Selecting a crystal by Young's modulus from among crystals that contain hafnium

This workflow searches 10 crystals that contain hafnium for a Young's modulus of 39.8 GPa, accepting results within 0.9 GPa. Each candidate is calculated in turn with rVV10 in the unnamed code.

Earlier calculations give the following values of mean nearest-neighbour distance for the candidates.

| candidate | structure | mean nearest-neighbour distance (Å) |
|---|---|---|
| HfPtS4 | P2/m | 2.48 |
| HfIn2Se3 | P2_1/m | 2.81 |
| Hf2Te3Se | P3m1 | 2.87 |
| CaHfBr6 | Pmma | 2.84 |
| HfMoS4 | P-6m2 | 2.51 |
| HfZnGe2O5 | P3m1 | 2.05 |
| HfSnSeS3 | P3m1 | 2.62 |
| Hf3MoS8 | P-3m1 | 2.54 |
| HfSnSe2S2 | P3m1 | 2.65 |
| ZrHf2Se4S2 | Cm | 2.63 |

Earlier results for crystals that contain hafnium show that those with a larger mean nearest-neighbour distance mostly have a lower Young's modulus, and this guides the choice of the next candidate. The search starts with HfMoS4. Its Young's modulus comes out at 59.8 GPa. Since the value is too high, Hf2Te3Se is tried next because of its larger mean nearest-neighbour distance of 2.87 Å. Its result is 39.9 GPa. With 39.9 GPa, Hf2Te3Se is within tolerance of the target. In total, two runs were needed.